## Adjusting biaxial strain in the (001) plane to reach a target mean nearest-neighbour distance in TiV4Si3 (I4/mcm)

Calculations at the MACE-MPA-0 level in MACE are used here to find at which biaxial strain in the (001) plane the mean nearest-neighbour distance of TiV4Si3 (I4/mcm) equals 2.43 Å, within 0.01 Å. We can run the calculations at -2.4, -1.2, 0, +1.2 and +2.4 %, and at no other settings.

The first run, at 0 %, gives 2.47 Å. At present the value is too high. Physics tells us that stretching a crystal usually moves its atoms apart, so -2.4 % comes next. Its result is 2.43 Å. With this result inside the tolerance, no further runs are needed.